## Finding the biaxial strain in the (100) plane at which Si3Ge9Sn4 (Cm) reaches a target mean nearest-neighbour distance

This search varies the biaxial strain in the (100) plane for Si3Ge9Sn4 (Cm) until its mean nearest-neighbour distance comes within 0.002 Å of 2.487 Å. Each run uses PBE in GPAW 26.7.0. Runs are possible only at -3, -2, -1 and 0 %.

The first run, at 0 %, gives 2.513 Å.

The value so far is too high. Since stretching a crystal usually moves its atoms apart, the next run uses −2 %. It gives 2.488 Å. With this result inside the tolerance, the search ends. It takes two runs in all.